Setting pressure so that GaTe (P6_3/mmc) has the wanted volume per atom

Target: a volume per atom of 29.6 Å³ for GaTe (P6_3/mmc), with a tolerance of 0.4 Å³. The setting to vary is the pressure, and the calculations use r2SCAN+D3(BJ) in GPAW. Only the settings 0, 2, 4, 6 and 8 GPa are available, so the search is limited to these values.

The search opens with a run at 6 GPa, which gives 26.2 Å³. The value so far is too low. Since pressure lowers the volume per atom, we move to 2 GPa, which gives 28.4 Å³. From the last two runs, a linear estimate points to -0.2 GPa. Rounding to the nearest available setting, we run at 0 GPa and obtain 30.3 Å³. No setting meets the tolerance. The target 29.6 Å³ falls between 0 GPa and 2 GPa, two neighbouring settings, and the closer of the two is 0 GPa at 30.3 Å³. Interpolating linearly between them gives about 0.7 GPa.